I go through 13 crystals of space group R3 one by one, calculating the band gap with LDA in GPAW, until one is within 0.090 eV of 1.708 eV. The structures were relaxed beforehand with rev-vdW-DF2, not with the method used here. The mean atomic mass is already known for every candidate:

```json
[
  {"candidate": "LiTaAuI6", "mean atomic mass (u)": 127},
  {"candidate": "LiTaAuBr6", "mean atomic mass (u)": 96},
  {"candidate": "MgHf2GeO6", "mean atomic mass (u)": 55},
  {"candidate": "MoSiSnO6", "mean atomic mass (u)": 38},
  {"candidate": "WSiSnO6", "mean atomic mass (u)": 47},
  {"candidate": "CrFeBr3Cl3", "mean atomic mass (u)": 57},
  {"candidate": "CdSnP2S6", "mean atomic mass (u)": 49},
  {"candidate": "MgTi2GeO6", "mean atomic mass (u)": 29},
  {"candidate": "AlGa2B3N6", "mean atomic mass (u)": 24},
  {"candidate": "CrCoCl6", "mean atomic mass (u)": 40},
  {"candidate": "MnPbCl6", "mean atomic mass (u)": 59},
  {"candidate": "LiTaAuCl6", "mean atomic mass (u)": 66},
  {"candidate": "LiAuWCl6", "mean atomic mass (u)": 67}
]
```

In earlier results for crystals of space group R3, mean atomic masses and band gaps mostly move in opposite directions, a higher mean atomic mass with a smaller band gap. That guides which candidate I try.

1. First candidate: MnPbCl6. Its band gap comes out as 1.125 eV.
2. Since the value is too low, I pick CrCoCl6, whose mean atomic mass is lower at 40 u. Result: 0.838 eV.
3. The result for CrCoCl6 moved away from the target, against the rule of thumb, so mean atomic mass is not all that counts. I carry on. Since the value is too low, I pick AlGa2B3N6, whose mean atomic mass is lower at 24 u. Result: 2.145 eV.
4. The linear estimate from the last two results is a mean atomic mass of roughly 29 u. The closest remaining candidate is MgTi2GeO6, at 29 u. Result: 1.636 eV.

That is the one. I stop here.